## Si2Sn (I-4m2) and the biaxial strain in the (110) plane needed for a target density

To find where the density of Si2Sn (I-4m2) comes to 4.038 g/cm³, within 0.007 g/cm³, we vary the biaxial strain in the (110) plane and calculate each setting with LDA in GPAW. Only the settings -1.6, -0.8, 0, +0.8 and +1.6 % are available for calculation.

A first calculation at -1.6 % yields 4.128 g/cm³. The value so far is too high. Since stretching a crystal usually lowers its density, the next run moves to 0 %, which gives 4.053 g/cm³. We continue in the same direction to +0.8 % and obtain 4.017 g/cm³. The target of 4.038 g/cm³ falls in the gap between neighbouring settings 0 % and +0.8 %, and both results miss it by more than the tolerance. The search therefore settles on the nearer one, 0 %, with 4.053 g/cm³, and notes that a straight line between the two results meets the target at about +0.33 %.